Here's a search for the share of Bi replaced by As at which AlBiO3 (R3m) has a band gap of 3.76 eV (tolerance 0.06 eV). All runs are PBE, done in VASP. Keep in mind that runs are only possible at 0, 25, 50, 75 and 100 %, so the answer has to be one of those settings.

Starting at 50 %, the result is 2.99 eV.

The value is below the target, but a single run doesn't show the direction. A second run at 75 % gives 3.40 eV.

Drawing a straight line through the last two results puts the target at roughly 97 %. The closest available setting, 100 %, gives 3.80 eV.

This one is inside the tolerance, which ends the search.

All of the runs mentioned so far are collected here, oldest first:

| share replaced (%) | band gap (eV) |
|---|---|
| 50 | 2.99 |
| 75 | 3.40 |
| 100 | 3.80 |